At what biaxial strain in the (0001) plane is the mean nearest-neighbour distance of Ti2Ga (P6_3/mmc) equal to 2.5824 Å, within 0.0030 Å? PBEsol calculations in the unnamed plane-wave code give the answer. The search is limited to -4.5, -3, -1.5 and 0 %, as runs at other settings are not possible.

At 0 % the result is 2.6201 Å.
The current value is too high. It is known that stretching a crystal usually moves its atoms apart. This points to -3 %, and the run there gives 2.5841 Å.
At -3 % the result is 2.5841 Å, which meets the target of 2.5824 Å after two runs.